Tuning the band gap of CsScTl2F6 (I4/m) by pressure

The question is: what pressure brings the band gap of CsScTl2F6 (I4/m) to 3.63 eV, to within 0.02 eV? The calculations use PBEsol in VASP 6.6.1. Runs can be done at 0, 2, 4 and 8 GPa, and at no other setting.

The first setting tried is 2 GPa, which gives 3.90 eV. Too high. A single run does not say which way to change the setting, so the next run is at 4 GPa. It gives 3.80 eV.

A linear estimate from the last two runs puts the target near 7.4 GPa. We use the closest available setting, 8 GPa. It gives 3.62 eV. This lies within the tolerance around the target, and the search is complete after three runs.

The table below lists all runs described above, in the order in which they were made.

| pressure (GPa) | band gap (eV) |
|---|---|
| 2 | 3.90 |
| 4 | 3.80 |
| 8 | 3.62 |